Here we look for a crystal among 15 crystals that contain scandium with a formation energy of -2.0632 eV/atom, within 0.1000 eV/atom, calculating the formation energy with LDA in CP2K 2026.2 candidate by candidate. Below is the mean atomic mass of each candidate, known beforehand.

| candidate | structure | mean atomic mass (u) |
|---|---|---|
| Sc4GaN5 | C2/m | 32 |
| ScAlIn2O6 | P-6m2 | 40 |
| ScGaN2 | P3m1 | 36 |
| Y6ScGaN8 | C2/m | 48 |
| ScGaO3 | C2/m | 33 |
| YScGaN3 | I4mm | 41 |
| ScAl2GaO6 | R3 | 26 |
| ScSe | P-3m1 | 62 |
| Y3Sc2AlN6 | P2/m | 39 |
| ScInO3 | Cm | 42 |
| Sc2TeSeS | R3m | 66 |
| ScGeBiTe4 | R3m | 120 |
| La2Sc2InN5 | C2/m | 55 |
| ScAlO3 | I4/mcm | 24 |
| Sc6TiTe2 | P-62m | 64 |

As a guide, earlier results show that crystals that contain scandium with a higher mean atomic mass mostly have a higher formation energy.

1. The first candidate is La2Sc2InN5, and its formation energy comes out as -1.4582 eV/atom.
2. Since the result is above the target, a crystal with a lower mean atomic mass comes next. Y3Sc2AlN6, at 39 u, gives -2.0139 eV/atom.

That matches -2.0632 eV/atom within the tolerance, so this crystal is the one sought, found after two runs.